# Picking from crystals of three elements the crystal closest to a target effective electron mass

Target: an effective electron mass of 0.181 mₑ, give or take 0.010 mₑ. Candidates: 12 crystals of three elements. Method: MGGAC in VASP 6.6.1, one crystal per run. Structure relaxation was done separately, with r2SCAN. Earlier calculations give the band gap for each candidate, as follows.

\begin{tabular}{lr}
\hline
candidate & band gap (eV) \\
\hline
Al5InP6 (P3m1) & 2.2 \\
ZnGeN2 (R-3m) & 1.8 \\
PtSnO4 (P2/m) & 0.9 \\
CuInS2 (P-4m2) & 0.6 \\
YCuS2 (P-4m2) & 1.8 \\
ZnSiSb2 (I-42d) & 1.3 \\
BeCd2Se3 (P3m1) & 2.1 \\
GaAgO2 (P3m1) & 1.1 \\
ZnSiN2 (R-3m) & 3.4 \\
Ca3MgC8 (Immm) & 2.5 \\
In3AsP2 (Imm2) & 1.5 \\
CaMg3C8 (Immm) & 2.7 \\
\hline
\end{tabular}

The choice is guided by earlier results for crystals of three elements, in which a larger band gap mostly meant a larger effective electron mass.

ZnSiSb2 first. Its effective electron mass is 0.367 mₑ. Too high, so we go to a smaller band gap: CuInS2 (0.6 eV), which gives 0.137 mₑ. A straight line through the last two results puts the target at a band gap of about 0.7 eV. Of the candidates left, PtSnO4 comes nearest, at 0.9 eV, and gives 0.365 mₑ. So this is where the search stops. Going by the results so far and the rule we used to pick candidates, the crystal we want should have a band gap between 0.6 eV and 0.9 eV. None of the untried candidates falls in that range. The closest we got was CuInS2's, at 0.137 mₑ.